**Selecting a crystal by formation energy from among crystals of space group Fm-3m**

The aim is to find, among 12 crystals of space group Fm-3m, one with a formation energy of −1.41 eV/atom within 0.10 eV/atom. Candidates are calculated one by one using LDA in GPAW 26.7.0.

The mean nearest-neighbour distance of each candidate is known from earlier calculations and is listed below.

| candidate | mean nearest-neighbour distance (Å) |
|---|---|
| Ba2HfTiO6 | 2.153 |
| CsTlF3 | 2.413 |
| ZrGe2SnO6 | 2.157 |
| TiCu3 | 2.498 |
| AlW3 | 2.692 |
| Sr2TiMnO6 | 2.035 |
| Ba2LaSbS6 | 2.688 |
| Ba2ZnMoO6 | 2.105 |
| Li6MgCl8 | 2.476 |
| Ca2FeCoO6 | 1.986 |
| K2TeCl6 | 2.715 |
| Ba2ZrSnO6 | 2.220 |

The choice of candidate is guided by earlier results for crystals of space group Fm-3m: in these, the mean nearest-neighbour distance and formation energy mostly rise together, so a larger mean nearest-neighbour distance points to a higher formation energy. The first candidate is ZrGe2SnO6, with a calculated formation energy of −1.87 eV/atom. The last result is short of the target, so the search moves to Ba2ZrSnO6, which has a larger mean nearest-neighbour distance (2.220 Å). It returns −3.16 eV/atom. This goes against expectation: Ba2ZrSnO6 brings the value further from the target, so factors other than the mean nearest-neighbour distance play a part. The search proceeds. As the value falls short of the target, a crystal with a larger mean nearest-neighbour distance is chosen next. This is Ba2LaSbS6, at 2.688 Å, and the result is −1.45 eV/atom. The value is close enough to −1.41 eV/atom, so this is the crystal required.